Which of 11 crystals of space group Cm has a band gap of 1.953 eV, within 0.100 eV? I calculate the band gap with LDA in CP2K 2026.2, one candidate at a time. Before these calculations, I relaxed the crystal structures with r2SCAN.

As a guide, here is the known mean atomic mass of each candidate.

```
candidate       mean atomic mass (u)
SnGeSiC                         57.9
Zn5Se2S3                        58.1
ScAl2B5As8                      47.0
MnH4BrClO2                      22.9
MgZn7O8                         38.1
SiGe7Sn2                        77.4
Si2GeC5                         23.6
ScAl2B5P8                       25.0
ScAl2B5N8                       16.6
ScGaO3                          32.5
Mg3ScAl3In2O12                  29.5
```

Earlier results on crystals of space group Cm link a higher mean atomic mass to a smaller band gap in most cases, and I rely on that when picking candidates.

First I calculate Zn5Se2S3, which gives 1.430 eV. To bring the value up, I go to a crystal with a lower mean atomic mass: ScAl2B5As8 (47.0 u). It gives 0.209 eV. I expected ScAl2B5As8 to come closer, but its result moved away from the target. The mean atomic mass is clearly not all that counts, so I continue. To bring the value up, I go to a crystal with a lower mean atomic mass: ScAl2B5N8 (16.6 u). It gives 2.237 eV. A linear estimate based on the last two results points to a mean atomic mass of about 20.9 u. With 22.9 u, MnH4BrClO2 is the closest candidate left. It gives 1.917 eV. With this crystal I have found the one with 1.953 eV, after four runs in all.